At what biaxial strain in the (001) plane does the volume per atom of HgTe (zinc blende) come to 34.771 Å³? A result within 0.060 Å³ is accepted, and each run is made with r2SCAN in the unnamed plane-wave code. The settings at which a calculation may be performed are restricted to -4.5, -3, -1.5 and 0 %.

The search is begun at 0 %, where 35.506 Å³ is found. It is known that stretching a crystal usually gives it more volume. With the current value too high, the setting is therefore moved to -3 %, and 34.775 Å³ is obtained. The result agrees with the target within the tolerance, so the search is stopped after two runs.